Here I looked for the biaxial strain in the (0001) plane that gives SiC (R3m) a band gap of 1.98 eV, allowing a deviation of 0.01 eV. All runs used GFN1-xTB in tblite 0.8.0. The structures were not relaxed with the same method. That step had been done with LDA beforehand. One thing to be aware of is that the setting cannot be varied freely. Runs are possible at 0, +1.2, +2.4 and +3.6 % and at no other values.

I started at 0 %, which gives 2.10 eV.
Starting at an extreme setting has a useful consequence here: the value was too high, so every remaining candidate lies on the same side. The next run used +2.4 % and returned 2.02 eV.
A straight line through the last two runs reaches the target at about +3.6 %. The nearest setting available is +3.6 %, which gives 1.98 eV.
This result is within the tolerance, which ends the search.

The table below collects all of these runs, in the sequence in which they were carried out.

| strain (%) | band gap (eV) |
|---|---|
| 0 | 2.10 |
| 2.4 | 2.02 |
| 3.6 | 1.98 |